# Setting the minimum optical phonon frequency of InCuTe2 (I-42d) by pressure

Using VASP at the PBEsol level, we searched for the pressure giving InCuTe2 (I-42d) a minimum optical phonon frequency of 47.5 cm⁻¹, within 0.8 cm⁻¹. Calculations can only be run at the following settings: 0, 1.5, 3 and 6 GPa.

A first calculation at 0 GPa yields 49.2 cm⁻¹. Starting from an extreme setting gave a value above the target. That leaves only the settings on one side, and 3 GPa comes next, at 40.4 cm⁻¹. Between 0 GPa and 3 GPa the target must be crossed, so 1.5 GPa comes next. It gives 45.1 cm⁻¹. The target of 47.5 cm⁻¹ is bracketed by 0 GPa and 1.5 GPa, which sit next to each other among the settings. Neither result is within the tolerance. 0 GPa is the nearer, at 49.2 cm⁻¹, and a straight line between the two reaches the target at about 0.6 GPa.